To find the pressure at which SiO2 (I4/mmm) attains a change in volume per atom of -7.26 %, within 0.40 %, we performed a series of SevenNet-0 calculations with SevenNet. Since runs are possible only at 3, 6, 9 and 12 GPa, the answer is restricted to these values.

The search started from 9 GPa, which gives a value of -6.28 %. With the value above the target and only one run available, we probed the dependence with a calculation at 3 GPa, which gives -2.27 %. The value moved away from the target with the last step, so a run on the opposite side, at 12 GPa, was carried out and gives -8.10 %. The search closed without success. Of the two adjacent settings 9 GPa and 12 GPa, whose results enclose the target of -7.26 %, 12 GPa comes nearer with -8.10 %, but still lies outside the tolerance, as does the other. Interpolating linearly between them gives about 10.6 GPa for the target.